A longitudinal speed of sound of 3.85 km/s, within 0.20 km/s, is the target for a search among 9 crystals that contain tin. Each candidate is calculated in turn with SevenNet-0 in SevenNet. The table below lists the mean nearest-neighbour distance of each candidate, taken from earlier calculations.

| candidate | structure | mean nearest-neighbour distance (Å) |
|---|---|---|
| Ba3Ti2SnO9 | P-3m1 | 2.186 |
| Zr2Sn2Te3SeS4 | Pm | 2.677 |
| CaMg2Sn2S5 | I4/mmm | 2.637 |
| HgSnTeSe | Ima2 | 2.846 |
| V10Si3Sn3 | P-62m | 2.469 |
| LiInSn2O6 | R3 | 2.078 |
| Ba4Sn3PbO12 | Im-3m | 2.271 |
| HfSi2SnO8 | I-4m2 | 1.725 |
| Ca2SnPbO6 | P4/mmm | 2.218 |

A trend is known from earlier results for crystals that contain tin: a larger mean nearest-neighbour distance mostly goes with a lower longitudinal speed of sound. It is applied here to guide the choice. The first candidate is Ba3Ti2SnO9, with a calculated longitudinal speed of sound of 6.69 km/s. With the result too high, Zr2Sn2Te3SeS4 is calculated next, as its mean nearest-neighbour distance of 2.677 Å is larger. The value obtained is 2.68 km/s. A straight line through the last two results puts the target at a mean nearest-neighbour distance of about 2.534 Å. Of the remaining candidates, V10Si3Sn3 comes nearest (2.469 Å) and gives 5.68 km/s. A linear estimate from the last two results places the target at a mean nearest-neighbour distance near 2.596 Å. The closest remaining candidate is CaMg2Sn2S5, at 2.637 Å, which yields 4.72 km/s. The search is closed without a match. A mean nearest-neighbour distance between 2.637 Å and 2.677 Å is called for by the results and the search rule, but none of the untried candidates lies in that interval. The nearest value was found for CaMg2Sn2S5 (4.72 km/s).